The aim here is to find the strain along [110] under uniaxial stress at which the mean nearest-neighbour distance of PdRh (P4/mmm) reaches 2.735 Å, within 0.001 Å. This is done with calculations using PBE in CP2K. No settings other than -3.6, -2.4, -1.2 and 0 % can be used in the calculations.

Starting at 0 %, the calculated value is 2.750 Å. At this stage the value is too high. Since stretching a crystal usually moves its atoms apart, the search moved to -1.2 %, and the calculation there gave 2.742 Å. The last two results suggest, using a straight line, that the target lies at about -2.3 %. The run at -2.4 %, the nearest available setting, gives 2.734 Å. With this value inside the tolerance, the search is finished.